The question is which of 10 films that contain indium has a surface energy of 1.65 J/m², within 0.04 J/m². I calculate the surface energy for one candidate at a time with r2SCAN in the unnamed code. Known values of the mean nearest-neighbour distance, from earlier calculations, for each candidate:

```
candidate	crystal structure	film	mean nearest-neighbour distance (Å)
YGaIn2N4(010)	Cm	3.6 Å	1.95
GaInN2(010)	R-3m	6.4 Å	2.00
YAlInN3(11-20)	P3m1	8.1 Å	2.04
ScInPdPt(110)	F-43m	9.2 Å	2.73
AlGaIn4As6(010)	Cm	18.9 Å	2.52
YSc2In2N5(010)	Imm2	6.9 Å	2.27
Al2GaIn3N6(010)	Cm	10.0 Å	1.92
La4InTe3(100)	I4/mmm	12.8 Å	3.19
InNi3(0001)	P6_3/mmc	4.2 Å	2.46
Y3In2N5(11-20)	R-3m	3.4 Å	2.14
```

Among films that contain indium, a larger mean nearest-neighbour distance has mostly gone with a lower surface energy in earlier results. I let this guide my choice. I start with InNi3(0001). Its surface energy comes out as 1.50 J/m². The last value is too low. I continue with YSc2In2N5(010), whose mean nearest-neighbour distance of 2.27 Å is smaller, and get 1.07 J/m². The result for YSc2In2N5(010) went against the expected direction, so the mean nearest-neighbour distance is not all that matters. I carry on with the search. Since the result falls short of the target, I choose Al2GaIn3N6(010), with a smaller mean nearest-neighbour distance of 1.92 Å. It yields 1.62 J/m². This is the crystal sought. The search is complete.